At which strain along [001] under uniaxial stress does the band gap of Ba2TiSnO6 (Fm-3m) come to 2.82 eV, within 0.01 eV? We answer this with WC calculations in SIESTA 5.4.2. A separate relaxation with PBEsol gave the crystal structures. The search is limited to the settings -2, -1, 0, +1 and +2 %.

We start at 0 %. The result is 2.78 eV.

The value lies below the target. The direction is not yet known. So we try +2 %, which gives 2.67 eV.

The linear estimate from the last two runs is about −0.7 %. We run the nearest setting, −1 %. The result is 2.82 eV.

This is within the tolerance. The search ends.

The runs are summarized in the following table. They appear in the order in which they were carried out.

```
strain (%)  band gap (eV)
0                    2.78
2                    2.67
−1                   2.82
```